Question: at which biaxial strain in the (0001) plane does the volume per atom of Bi3Te2Se (P3m1) reach 32.902 Å³, within 0.020 Å³? Calculations with PET-MAD-S 1.6+D3(BJ) in UPET 0.3.1 answer it. Runs are possible only at -2.4, -1.6, -0.8 and 0 %.

At −1.6 %, the first result is 32.760 Å³. With the value too low, the search turns to −0.8 %, because stretching a crystal usually gives it more volume. The run gives 32.915 Å³.

This meets the target of 32.902 Å³ within the tolerance, and the search stops. By interpolation between the runs, exactly 32.902 Å³ would lie near −0.867 %.